Finding a crystal with a set elastic constant C12 among crystals that contain zinc

To find the crystal among 11 crystals that contain zinc whose elastic constant C12 is 22 GPa, within 5 GPa, the candidates were calculated one by one with the unnamed plane-wave code at the PBE level.

Earlier calculations provide the mean nearest-neighbour distance of all the candidates, and these values are collected in the following table.

```
candidate   structure  mean nearest-neighbour distance (Å)
Zn2SiSnO6          R3                                1.883
MgZnSiGeO6         R3                                1.864
Zn3HgSeS3        P3m1                                2.402
TiZnCO            R3m                                1.928
Zn2TeSe           R3m                                2.533
Zn2GeSnO6          R3                                1.971
Cs2ZnMoF6       Fm-3m                                2.382
ZnIn2Se4          I-4                                2.541
MgZn4S5           R3m                                2.365
Li2ZnSeO       P4/mmm                                2.163
MgZn3O4          P3m1                                1.997
```

Since earlier results for crystals that contain zinc show that a larger mean nearest-neighbour distance generally comes with a lower elastic constant C12, this was used as a guide in the search.

1. The first calculation was done for Li2ZnSeO, and the result is 36 GPa.
2. The value is above the target, so the search moves to a candidate with a larger mean nearest-neighbour distance. This is MgZn4S5, whose mean nearest-neighbour distance is 2.365 Å, and it gives 50 GPa.
3. Against the rule of thumb, MgZn4S5 moved the result further from the target, which shows that the mean nearest-neighbour distance alone does not decide the outcome, and the search goes on. Because the last result is too high, Zn2TeSe was taken next, as its mean nearest-neighbour distance of 2.533 Å is larger, and the calculation gives 32 GPa.
4. Since the result is too high, I chose a crystal with a larger mean nearest-neighbour distance next, namely ZnIn2Se4 (2.541 Å), and it gives 23 GPa.

This value is sufficiently close to the target, so this crystal is the one the search was aiming for.